Which biaxial strain in the (001) plane gives Ta2NbWO8 (C2/m) the wanted density of states near the Fermi level

The question is at which biaxial strain in the (001) plane the density of states near the Fermi level of Ta2NbWO8 (C2/m) reaches 0.479 states/eV per atom, within 0.004 states/eV per atom. I answered it with PBE calculations in Quantum ESPRESSO. Runs are restricted to the following settings: -2.4, -1.2, 0, +1.2 and +2.4 %.

A first calculation at -2.4 % returns 0.416 states/eV per atom. The first result, taken at the outermost setting, was under the target. The search can only move one way from there, so 0 % followed, giving 0.454 states/eV per atom.

From the last two runs, a linear estimate lands at about +1.6 %. At +1.2 %, the closest setting available, the result is 0.477 states/eV per atom. That result is within the tolerance of the target, which ends the search.